**Dependence of the mean nearest-neighbour distance of LiAlO2 (R-3m) on shear strain between [0001] and [1-100]**

The aim is to find the shear strain between [0001] and [1-100] at which the mean nearest-neighbour distance of LiAlO2 (R-3m) reaches 1.9415 Å, within 0.0009 Å. Calculations with PET-MAD-S 1.6 in UPET are used to answer this. Because the runs were restricted to 0, +1.12, +2.25 and +3.38 %, intermediate settings are not considered here.

Starting at 0 %, the calculation returns 1.9535 Å. Because the opening run at the extreme end of the range already produced a value above the target, the search could move in one direction only. At +1.12 % the result was 1.9475 Å. The last two runs, joined by a straight line, point to roughly +2.2 %. Since +2.25 % is the nearest setting available, it is calculated next and gives 1.9411 Å. The result is close enough to the target value of 1.9415 Å, so the search ends after three runs.